Selecting from crystals that contain titanium by degree of spin polarisation near the Fermi level

This entry records a search among 9 crystals that contain titanium for one with a degree of spin polarisation near the Fermi level of 26.9 %, within 2.0 %. Candidates are calculated one after another with PBEsol, using FLEUR. These calculations start from structures that had already been relaxed with LDA. The table below gives the known mean atomic mass of every candidate.

\begin{tabular}{lrr}
\hline
candidate & structure & mean atomic mass (u) \\
\hline
HfTiVO6 & P3m1 & 41.5 \\
TiCo2Sn & Heusler & 71.1 \\
TiFeNiRe & P4mm & 87.2 \\
TiClF & P6\_3/mmc & 34.1 \\
TiFeCoRe & P4mm & 87.2 \\
TiMn2AuO4 & Pmmm & 52.3 \\
TiFeRhRe & P4mm & 98.2 \\
TiFeIrRe & P4mm & 120.5 \\
NaTiSeS & Pmm2 & 45.5 \\
\hline
\end{tabular}

Earlier results for crystals that contain titanium show that those with a higher mean atomic mass mostly have a lower degree of spin polarisation near the Fermi level, which guides the choice of candidate.

TiFeIrRe is tried first and gives 15.3 %. The value is below the target. The next candidate has a lower mean atomic mass: TiFeRhRe, at 98.2 u, which gives 27.8 %. This is the crystal that matches 26.9 %, so the search finishes here.